### Search among crystals of space group P-3m1 that contain tin for a crystal with a given density

Among 12 crystals of space group P-3m1 that contain tin, we look for one with a density of 5.6 g/cm³ within 0.2 g/cm³, calculating candidates one at a time with PBEsol in GPAW.

The known mean atomic mass of the candidates is as follows:

```
candidate    mean atomic mass (u)
BaSnP2O8                     37.2
InAgSn2                     115.0
Cs2SnF6                      55.4
NiCuSn2                      89.9
Cu5PdSn6                     94.7
ZnCu2SnO4                    46.9
ZnNiSn2                      90.4
Ge2Sn                        88.0
Cs3Sn2PbBr9                 104.2
InAuSn2                     137.3
InCuSn2                     103.9
SiSn                         73.4
```

Earlier results for crystals of space group P-3m1 that contain tin show that those with a higher mean atomic mass mostly have a higher density, which guides the choice.

1. InAuSn2 comes first and gives 8.9 g/cm³.
2. Being too high, the result calls for a lower mean atomic mass. Ge2Sn, with 88.0 u, gives 5.5 g/cm³.

This is the crystal sought, and the search ends.